### Locating a wanted effective electron mass among crystals that contain zirconium

Here the question is which of 10 crystals that contain zirconium reaches an effective electron mass of 0.470 mₑ, within 0.020 mₑ. We answer it by calculating one candidate after another with vdW-DF-C09 in SIESTA 5.4.2. All calculations start from structures that PBE had already relaxed. For each candidate, earlier calculations already provide the band gap. The following table summarises these values.

```
candidate	structure	band gap (eV)
Ba2ZrHfO6	P4/mmm	3.19
ZrHf3S8	P-4m2	0.60
Ba2ZrPbO6	P4/mmm	0.94
ZrSi4GeN8	Pm	2.58
Ba4Zr2SnPbO12	I4/mmm	0.67
Sr4ZrHfTi2O12	I4/mmm	2.32
KLaZr2O6	Imm2	3.54
ZrSi3O8	R3m	4.65
Ba2ZrTiO6	P4/mmm	2.15
Sr2ZrSnO6	Amm2	2.09
```

Earlier results for crystals that contain zirconium show that those with a larger band gap mostly have a larger effective electron mass, and this guides the choice of the next candidate.

First in line is KLaZr2O6, with a calculated effective electron mass of 1.013 mₑ. Since the value is too high, the search moves to ZrHf3S8, whose band gap is smaller at 0.60 eV. Its result is 0.470 mₑ. With this result, the search has found the crystal it looks for.